At which pressure does the mean nearest-neighbour distance of Ti (P6/mmm) reach 2.6231 Å, within 0.0040 Å? This is answered by calculations with PBE in VASP. Calculations are available only at the following settings: 0, 3, 6 and 12 GPa.

The first run, at 0 GPa, gives 2.7023 Å. So far the value is too high. It is known that pressure usually brings the atoms closer together. The search therefore moves to 3 GPa, with the result 2.6792 Å. The last two results, joined by a straight line, meet the target at about 10.3 GPa. At 12 GPa, the available setting closest to this, the result is 2.6212 Å. This meets the target of 2.6231 Å within the tolerance. The search is complete.

The following table gives the runs in the sequence in which they were carried out.

```
pressure (GPa)  mean nearest-neighbour distance (Å)
0                                            2.7023
3                                            2.6792
12                                           2.6212
```